### Determination of the biaxial strain in its plane required for a target ionisation energy in MgCdCl4 (single layer)

For MgCdCl4 (single layer), the biaxial strain in its plane required to bring the ionisation energy to 7.90 eV, within 0.01 eV, was established by a series of revPBE+D3(BJ) calculations with Quantum ESPRESSO 7.5. All calculations were performed on geometries previously relaxed with PBEsol. The search is limited to the values -0.75, 0, +0.75 and +1.5 %, at which calculations can be performed.

The search was started at +0.75 %, where 7.88 eV was found. The first result is below the target, so a second point at -0.75 % was calculated to find the direction of change. A value of 7.82 eV was obtained.

From a straight line through the two most recent points, the target is expected at about +1.25 %. The run at +1.5 %, the nearest available setting, yielded 7.90 eV. The deviation from the target of 7.90 eV is smaller than the tolerance, and the search was stopped at this point.